Sought: which of 9 crystals of space group I4/mmm that contain chromium has an elastic constant C33 of 119.57 GPa, within 10.00 GPa. The elastic constant C33 is calculated with PET-OMat-S in UPET 0.3.1, one candidate at a time.

Values of formation energy from earlier calculations are given for each candidate in the table below.

| candidate | formation energy (eV/atom) |
|---|---|
| Nb8Cr | 0.0444 |
| Ti2CrN3 | -1.3361 |
| Nb2Cr2C3 | -0.0933 |
| Mn8Cr | 0.0501 |
| TiCr2Ga5 | -0.1033 |
| V8Cr | -0.0152 |
| Ta8Cr | 0.0245 |
| Hf2CrN3 | -1.3680 |
| Nb2CrN3 | -0.7683 |

Previous results for crystals of space group I4/mmm that contain chromium indicate that a higher formation energy mostly comes with a lower elastic constant C33. Candidates were chosen with this in mind.

The first candidate is Nb2CrN3, with an elastic constant C33 of 473.19 GPa. To bring the result down, Mn8Cr is calculated next, with a higher formation energy of 0.0501 eV/atom. It gives 120.04 GPa. This crystal is the one sought, and the search ends.